For Si (diamond), we searched for the biaxial strain in the (111) plane that brings the density to 2.256 g/cm³, allowing a deviation of 0.010 g/cm³, using PBE as implemented in VASP 6.6.1. Runs are available at 0, +1.5, +3 and +4.5 % and at no other settings.

Our first calculation was done at 0 %. It yields 2.282 g/cm³.

The value so far is too high. Since stretching a crystal usually lowers its density, the next run moved to +3 %, which gave 2.176 g/cm³.

Between 0 % and +3 % the result passes the target. A run at +1.5 %, within that range, gives 2.228 g/cm³.

None of the settings gives a result within the tolerance. The target, 2.256 g/cm³, falls between the results for 0 % and +1.5 %, which sit next to each other in the list. Of these, 0 % comes closer, with 2.282 g/cm³, while a straight-line estimate between the two gives about +0.7 %.